Out of 13 crystals of four elements, the goal is one with a mean nearest-neighbour distance of 2.722 Å, within 0.030 Å. Candidates are calculated one after another with MACE-MPA-0 in MACE.

The table below gives the known mean atomic mass of each candidate.

| candidate | mean atomic mass (u) |
|---|---|
| TiTaWC3 (P3m1) | 74.8 |
| ScTi2AgO6 (I-42m) | 34.5 |
| MnFeNi9Pt (P4mm) | 69.5 |
| LuScGa2O6 (P-3m1) | 45.5 |
| CeRuPO (P4/nmm) | 72.0 |
| GaIn2Sb2As (Imm2) | 103.0 |
| LiMnPO4 (R-3) | 22.4 |
| ScAl6GaN8 (C2/m) | 24.3 |
| CoPd3Te2Se2 (P3m1) | 98.9 |
| Sc2BiClO4 (P4/mmm) | 49.8 |
| AgAuPd4Sn4 (Pm) | 120.5 |
| YAl2GaN4 (P3m1) | 33.6 |
| SrCaIr3O8 (R3m) | 64.0 |

Among crystals of four elements, a higher mean atomic mass has mostly gone together with a larger mean nearest-neighbour distance in earlier results, and we can use that to pick candidates.

First up is CoPd3Te2Se2, with a mean nearest-neighbour distance of 2.662 Å. We are below the target, so I chose GaIn2Sb2As, which has a higher mean atomic mass (103.0 u). The calculation gives 2.705 Å. So this crystal is the one, found after two runs.